Target: a mean nearest-neighbour distance of 1.63 Å (within 0.03 Å) among 13 crystals of space group Cm. Candidates are calculated one at a time with PET-OMat-S using UPET 0.3.1.

Candidates listed with their known mean atomic mass:

| candidate | mean atomic mass (u) |
|---|---|
| AlGa3As2P2 | 55.99 |
| Si11Ge | 31.80 |
| W3Mo2N5 | 81.35 |
| TaNbSb2 | 129.34 |
| YZrHfTi | 101.62 |
| AlGa4InAs6 | 72.52 |
| ZrHf2TiO8 | 52.01 |
| ZnCdHgTe3 | 126.86 |
| B4PN3 | 14.53 |
| Zn2SeS | 60.45 |
| Hf5P3CN | 101.14 |
| Si21Ge2Sn | 35.57 |
| Si3Ge8Pb3 | 91.92 |

In earlier results for crystals of space group Cm, those whose mean atomic mass is higher mostly have a larger mean nearest-neighbour distance. The selection follows this rule, restricted to crystals of space group Cm.

A first calculation for AlGa4InAs6 yields 2.50 Å. This is too high, so a crystal with a lower mean atomic mass is next: B4PN3, with 14.53 u. It gives 1.62 Å. This crystal is the one sought, and the search ends after two runs.